To see at which share of Pb replaced by Sn PbTe (rock salt) attains a density of 7.6 g/cm³, within 0.1 g/cm³, we run a sequence of calculations with SG4 in VASP. The calculations are limited to a fixed set of settings, namely 0, 25, 50, 75 and 100 %, and no values in between are available.

A first run at 75 % yields 7.2 g/cm³. That is too low, and from one run we cannot tell which way to go. So we try 50 % as well, which gives 7.6 g/cm³. This result is within the tolerance, so the search is finished.